**Searching tin-doped crystals for a target substitution energy**

The task is to find, among 13 tin-doped crystals, a crystal with a substitution energy of 0.673 eV, to within 0.100 eV, calculating one candidate at a time with PET-OMAD-S in UPET.

Each candidate's change in volume per atom is already known from earlier calculations, and the table below lists them:

```
candidate   crystal structure                                                               defect  change in volume (%)
AlInCdO4                  R3m                                           Sn-doped, cell of 28 atoms                  3.51
ZrAs                 P6_3/mmc                                           Sn-doped, cell of 32 atoms                  1.18
BP                       Imm2  Sn-doped, −1.2% biaxial strain in the (110) plane, cell of 32 atoms                  1.32
AlGa3In2N6                 Cm                                           Sn-doped, cell of 36 atoms                 -0.12
AlIr                CsCl type                                           Sn-doped, cell of 32 atoms                  1.89
Ga3InSb4                  R3m                                           Sn-doped, cell of 32 atoms                  1.46
InSb              zinc blende                                           Sn-doped, cell of 32 atoms                  0.06
PdAs2                    Pa-3                                           Sn-doped, cell of 24 atoms                  1.59
SrAl2Si2                P-3m1                                           Sn-doped, cell of 30 atoms                  1.28
SiB3                     Imma                                           Sn-doped, cell of 32 atoms                  2.53
Mg5Pb                   P-62m                                           Sn-doped, cell of 36 atoms                  0.16
AlGa2SbAs2             Pmn2_1                                           Sn-doped, cell of 24 atoms                  0.16
Ti2InN               P6_3/mmc                                           Sn-doped, cell of 32 atoms                 -0.04
```

What guides the choice is a trend in earlier results for tin-doped crystals: where the change in volume per atom is larger, the substitution energy is mostly higher too.

The first calculation is for Sn-doped AlGa3In2N6, and the result is 0.112 eV. We're below the target, so we pick Sn-doped AlGa2SbAs2, whose change in volume per atom of 0.16 % is larger. That gives 0.803 eV. We're above the target, so we pick Sn-doped InSb, whose change in volume per atom of 0.06 % is smaller. That gives 0.688 eV. That settles it: this crystal is the one we were looking for.